What we set out to find was the strain along [0001] under uniaxial stress that brought the transverse strain of MgZn3O4 (P3m1) to -0.6 % within 0.1 %, using PET-MAD-S 1.6 calculations in UPET. Only the settings -2, -1, +1 and +2 % are admissible for the calculations.

The first run, at -1 %, gave 0.3 %. Since a crystal that is stretched in one direction usually shrinks across it, and our value was too high, we went to +1 % next. It came out at -0.3 %.

Joining the last two results with a straight line pointed to about +2.0 % for the target. The run at +2 %, the nearest available setting, gave -0.6 %. The run at +2 % gave -0.6 %, which met the target of -0.6 %. In all we had made three runs.

All of the runs from above are collected in the table below, first to last.

\begin{tabular}{lr}
\hline
strain (\%) & transverse strain (\%) \\
\hline
-1 & 0.3 \\
1 & -0.3 \\
2 & -0.6 \\
\hline
\end{tabular}